In this exercise, we look for the biaxial strain in the (0001) plane at which Al5InSb6 (P31m) has a volume per atom of 30.7 Å³, to within 0.1 Å³. The calculations use PET-OMat-S in UPET. You can only run the calculation at the following settings: -2, -1, 0, +1 and +2 %.

At 0 %, the first calculation gives 31.2 Å³.

At this point the result is too high, and stretching a crystal usually gives it more volume. The search therefore continues with -1 %, which yields 30.7 Å³.

This lies within the tolerance of the target, so no further runs are needed.